## Searching crystals that contain zinc for a target band gap

Which of these 10 crystals that contain zinc has a band gap of 2.5 eV, within 0.2 eV? We find out by running PBE+D3(BJ) in SIESTA 5.4.2 on one candidate at a time.

Earlier calculations tell us the volume per atom of all the candidates. Let us write them down.

| candidate | structure | volume per atom (Å³) |
|---|---|---|
| Zn6AlGa2BN8 | P1 | 13.2 |
| MgZnO2 | R-3m | 9.7 |
| MgZnS10 | C2/m | 22.0 |
| Ca2ZnF6 | Immm | 12.7 |
| Zn5Cd2HgS8 | Pm | 21.4 |
| ZnSnO3 | R3c | 11.6 |
| ZnS | P3m1 | 19.8 |
| ZnCl2 | R-3m | 21.2 |
| ZnCdTe2 | P3m1 | 31.9 |
| ZnIn2TeSe3 | Cm | 29.0 |

For crystals that contain zinc, earlier results tell us something useful: when the volume per atom is larger, the band gap is mostly smaller. So we let the volume per atom steer the search.

The first candidate is ZnSnO3, which gives 1.0 eV. Too low. We move to a smaller volume per atom and take MgZnO2, whose volume per atom is 9.7 Å³. It gives 2.6 eV. This crystal fits 2.5 eV, and the search ends here after two runs.